This protocol describes a search through 11 crystals of space group R3m that contain sulfur for a band gap of 1.83 eV, within 0.06 eV. The candidates are calculated one by one with SIESTA at the PBE level. The crystal structures had been relaxed with PBEsol before these calculations. Before the search, the mean atomic mass of each candidate is available. The values are these:

```
candidate   mean atomic mass (u)
Zn3Hg2SeS4                 80.45
Zn4CdS5                    53.42
Zn3PbS4                    66.45
MgCd3Te2S2                 85.11
Rb2SI3Cl3                  76.67
MgCdS2                     50.21
MnPbTeS                   105.45
CdZnS2                     60.48
CdCuS2                     60.02
Be3HgSe2S2                 56.21
CdHgS2                     94.28
```

To guide the choice, we rely on a trend seen in earlier results for crystals of space group R3m that contain sulfur: where the mean atomic mass is higher, the band gap is mostly smaller.

The first candidate is MgCdS2. Its band gap comes out as 2.00 eV. That is too high, so a crystal with a higher mean atomic mass is next: Be3HgSe2S2, with a mean atomic mass of 56.21 u. It gives 0.56 eV. From a linear estimate through the two most recent results, the target should lie at a mean atomic mass of about 50.92 u. The next candidate is Zn4CdS5, with 53.42 u, and it gives 1.86 eV. This value matches the target of 1.83 eV, so the crystal is the one sought, and we stop here.